Finding a suitable effective hole mass among crystals that contain tin

This search looked for a crystal among 10 crystals that contain tin with an effective hole mass of 1.46 mₑ, within 0.08 mₑ. The effective hole mass was computed one candidate at a time, with r2SCAN+rVV10 in the unnamed code. The table below lists the band gap of each candidate, taken from earlier calculations.

| candidate | structure | band gap (eV) |
|---|---|---|
| Ge7SnS8 | Cm | 1.3 |
| SnPbBr4 | P4/nmm | 1.4 |
| SiGeSn2O8 | Immm | 2.4 |
| SiSnS4 | P-4m2 | 1.7 |
| Ge4SnTe4Se | R3m | 0.6 |
| GeSnPb2F8 | P4mm | 3.9 |
| GeSnS2 | P4mm | 0.3 |
| BaSnS2 | P2_1/c | 2.0 |
| Zn2GeSnO6 | R3 | 2.6 |
| SiGe3Sn4O16 | Imm2 | 2.2 |

Among crystals that contain tin, a larger band gap had mostly come with a larger effective hole mass in earlier results, so this trend was followed when picking candidates.

The search began with SiSnS4. Its effective hole mass came out as 1.05 mₑ. This was too low, so a crystal with a larger band gap was chosen next: SiGe3Sn4O16, whose band gap was 2.2 eV. It gave 1.43 mₑ. The result was within the tolerance, so this crystal was the one looked for.